Among 12 chlorine-doped crystals that contain selenium, one with a substitution energy within 0.040 eV of -0.741 eV is sought. Calculations are performed with MACE-MPA-0+D3(BJ) in MACE 0.3.16 for a single candidate at a time.

For each candidate, the distance to the site's neighbours is available from earlier calculations. The values are as follows.

```json
[
  {"candidate": "Al4TeSe2S", "crystal structure": "P3m1", "defect": "Cl-doped, cell of 32 atoms", "mean distance to neighbours (Å)": 2.5099},
  {"candidate": "In2CdSe4", "crystal structure": "P-42m", "defect": "Cl-doped, cell of 28 atoms", "mean distance to neighbours (Å)": 2.7191},
  {"candidate": "W2Mo2SeS7", "crystal structure": "P3m1", "defect": "Cl-doped, cell of 48 atoms", "mean distance to neighbours (Å)": 2.5163},
  {"candidate": "Zn2TeSe", "crystal structure": "P-4m2", "defect": "Cl-doped, cell of 32 atoms", "mean distance to neighbours (Å)": 2.6814},
  {"candidate": "HfSnSe4", "crystal structure": "P-3m1", "defect": "Cl-doped, cell of 24 atoms", "mean distance to neighbours (Å)": 2.6773},
  {"candidate": "WMoSe2S2", "crystal structure": "P3m1", "defect": "Cl-doped, cell of 24 atoms", "mean distance to neighbours (Å)": 2.5253},
  {"candidate": "Hf2SeS3", "crystal structure": "P3m1", "defect": "Cl-doped, cell of 24 atoms", "mean distance to neighbours (Å)": 2.6253},
  {"candidate": "HgSe", "crystal structure": "P3_221", "defect": "Cl-doped, cell of 24 atoms", "mean distance to neighbours (Å)": 2.7511},
  {"candidate": "WSe2", "crystal structure": "P6_3/mmc", "defect": "Cl-doped, +4.5% biaxial strain in the (0001) plane, cell of 24 atoms", "mean distance to neighbours (Å)": 2.4846},
  {"candidate": "MgZnSeS", "crystal structure": "P3m1", "defect": "Cl-doped, cell of 36 atoms", "mean distance to neighbours (Å)": 2.6244},
  {"candidate": "Mo2Se3S", "crystal structure": "P3m1", "defect": "Cl-doped, cell of 24 atoms", "mean distance to neighbours (Å)": 2.5296},
  {"candidate": "Sb4Te5Se", "crystal structure": "P2/m", "defect": "Cl-doped, cell of 40 atoms", "mean distance to neighbours (Å)": 3.1280}
]
```

Since earlier results for chlorine-doped crystals that contain selenium show a lower substitution energy mostly where the distance to the site's neighbours is larger, the candidates are chosen with this in view.

For Cl-doped WMoSe2S2, the first candidate, the substitution energy comes out as 0.134 eV. As the result exceeds the target, the next candidate should have a larger distance to the site's neighbours. Cl-doped HgSe, at 2.7511 Å, is chosen and yields -0.869 eV. A straight line through the last two results puts the target at a distance to the site's neighbours of about 2.7223 Å. Of the remaining candidates, Cl-doped In2CdSe4 comes closest, at 2.7191 Å, and gives -0.748 eV. Accordingly, this is the crystal sought, and the search is concluded.